This section finds the pressure at which Ru (hcp) has an elastic constant C13 of 200.1 GPa, within 0.7 GPa. The runs use PBEsol in VASP 6.6.1. Runs are available only at 0, 1.5, 3 and 4.5 GPa.

A first run is made at 0 GPa. The result is 194.8 GPa.

Too low a result at the end of the range leaves only one direction open. The first run gave such a result. The next run therefore uses 1.5 GPa. It yields 199.7 GPa. The result is close enough to the target. The search took two runs.